Reaching a wanted volume per atom in MgCl2 (CdI2 type) by adjusting the share of Mg replaced by Cd

For MgCl2 (CdI2 type), we look for the share of Mg replaced by Cd that brings the volume per atom to 22.6 Å³, allowing a deviation of 0.2 Å³, and we do so by running SevenNet-0+D3(BJ) calculations in SevenNet 0.13.0. In answering this, we are restricted to the settings at which a run can be made, namely 0, 33.3, 66.7 and 100 %.

We begin at 100 %, where the calculation yields 25.7 Å³.

The first run was made at one end of the range of settings, and its value came out too high. Only settings on one side of it are left to try, so we turn next to 33.3 %, which gives 23.6 Å³.

If we draw a straight line through the last two results, it meets the target at roughly 2 %. We therefore run at 0 %, the closest setting available, and obtain 22.5 Å³.

This meets the target of 22.6 Å³ within the tolerance, which brings the search to an end.

All of the runs described above appear in the table below, which keeps them in the order in which they were made.

```
share replaced (%)  volume per atom (Å³)
100                                 25.7
33.3                                23.6
0                                   22.5
```